**Which of the crystals of space group C2/c has the wanted formation energy**

There are 13 crystals of space group C2/c to choose from. We want one whose formation energy is -1.30 eV/atom, within 0.08 eV/atom, and we calculate one candidate at a time with PBE in Quantum ESPRESSO.

The table below gives the mean atomic mass of each candidate, which is known in advance.

```
candidate,mean atomic mass (u)
Li3Ni2SbO6,30
TiSiGe,50
Na4B2O5,18
K2CO3,23
Cr2F5,28
LiAuS2,67
Cs3GaP2,88
Zr3HfO8,48
LiAuO2,59
Zn3As2O8,36
InAuO3,72
Mg2Zn,38
LiAuSe2,90
```

In earlier results for crystals of space group C2/c, crystals with a higher mean atomic mass mostly show a higher formation energy. The choice of candidate follows this trend. The search opens with Cr2F5, whose formation energy turns out to be -2.47 eV/atom. Too low. To bring the value up, we move to a higher mean atomic mass. The next candidate is TiSiGe with 50 u, and it gives -0.47 eV/atom. The last two results define a straight line. It reaches the target at a mean atomic mass of roughly 41 u, so we take Mg2Zn, with 38 u. The result is -0.03 eV/atom. With Mg2Zn we moved away from the target, not toward it. The mean atomic mass is a guide, not a rule, so the search continues. We are above the target, so the next crystal should have a lower mean atomic mass. Li3Ni2SbO6 fits, with 30 u, and gives -1.35 eV/atom. That value is near enough to the target, and we stop here with this crystal.